**Which pressure brings Eu2ZnCd (P4/mmm) to the wanted lattice parameter c**

I searched for the pressure at which the lattice parameter c of Eu2ZnCd (P4/mmm) is 7.558 Å, give or take 0.007 Å, using PBEsol in VASP 6.6.1. Only 0, 1, 2 and 3 GPa are available as settings for these runs.

First I tried 3 GPa and got 7.415 Å.

With the current value too low, and given that pressure usually shortens the lattice parameters, the sensible next step was 1 GPa. It produced 7.507 Å.

A straight line through the last two runs reaches the target at about -0.1 GPa. The nearest setting available is 0 GPa, which gave 7.560 Å.

This lands close enough to the target of 7.558 Å, and the search ended after three runs.